The aim is to establish, by PBEsol calculations in VASP, the strain along [0001] under uniaxial stress at which the band gap of CrIn2O6 (P-31m) equals 0.55 eV to within 0.01 eV. Runs are limited to -3, -1.5, 0, +1.5 and +3 %, and no intermediate settings are available.

At 0 % the result is 0.46 eV. The value is below the target. With only one point the direction is unknown, so we tried -3 %, which gives 0.35 eV. The last two runs, joined by a straight line, point to about +2.5 %. The run at +3 %, the nearest available, gives 0.55 eV. That is close enough to the target, and the search stops at this point.

For reference, all runs are tabulated below in chronological order.

| strain (%) | band gap (eV) |
|---|---|
| 0 | 0.46 |
| -3 | 0.35 |
| 3 | 0.55 |